Screening crystals of three elements by band gap

To find a band gap of 0.786 eV, within 0.100 eV, among 15 crystals of three elements, we evaluate the candidates one at a time with r2SCAN+D3(BJ) in VASP. Before these calculations, the crystal structures had been relaxed with PBEsol.

We already know the mean atomic mass of every candidate and list it below.

| candidate | mean atomic mass (u) |
|---|---|
| Bi2SO2 (I4/mmm) | 96.40 |
| CaCdPb (P-62m) | 119.90 |
| Hg4Se3S (Pm) | 133.92 |
| EuZnGe (Immm) | 96.66 |
| AlIn3N4 (Pm-3m) | 53.43 |
| GeSn2C (P3m1) | 80.52 |
| Cu3SbP (Pmm2) | 68.67 |
| NaBiS2 (R-3m) | 74.02 |
| Mg6ZnS7 (R-3m) | 31.12 |
| Zn2AsI (R3m) | 83.15 |
| Ca2Sn3Pb3 (P-4m2) | 132.24 |
| Cd8SeS7 (P3m1) | 75.17 |
| Ge2CO6 (C222) | 28.14 |
| Sn3PbO8 (Cmmm) | 57.61 |
| GaInSb2 (R3m) | 107.02 |

Among crystals of three elements, a higher mean atomic mass mostly goes with a smaller band gap, as earlier results show. The search uses this to pick candidates. The first candidate is EuZnGe, and its band gap is 0.000 eV. To raise the result, the next candidate is NaBiS2, whose mean atomic mass of 74.02 u is lower. It gives 1.853 eV. A straight line through the last two results puts the target at a mean atomic mass of about 87.06 u. Of the candidates left, Zn2AsI comes nearest with 83.15 u, and it gives 0.809 eV. This crystal fits the target of 0.786 eV, and the search concludes after three runs in total.